At which biaxial strain in the (0001) plane does the density of FeRuBi2O6 (R3) attain 8.756 g/cm³, within a tolerance of 0.010 g/cm³? This question is addressed by SevenNet-l3i5 calculations in SevenNet. The set of settings at which runs were possible comprises -4.5, -3, -1.5 and 0 % and no others.

A first calculation is made at -1.5 %, giving 8.778 g/cm³.

The current value is too high. As stretching a crystal usually lowers its density, the appropriate next setting is 0 %, for which the calculation returned 8.718 g/cm³.

No available setting meets the target of 8.756 g/cm³ within the tolerance. The adjacent settings -1.5 % and 0 % bracket it, and the nearer result is that of -1.5 %, namely 8.778 g/cm³. A straight line between the two results would reach the target near -0.9 %.